### Finding the pressure at which Cs2PbO3 (Cmc2_1) reaches a set band gap

For Cs2PbO3 (Cmc2_1), find the pressure at which the band gap comes to 1.71 eV within 0.01 eV. Each run is a calculation with PBEsol in Quantum ESPRESSO. Results can be obtained for 0, 1, 2 and 4 GPa, and for no other settings.

At 0 GPa, the first run gives 1.60 eV.

Result of the first run: too low, at an extreme setting. That leaves the settings on one side only. Next: 2 GPa, which gives 1.71 eV.

Since this lies within the tolerance of the target value, no further runs are needed.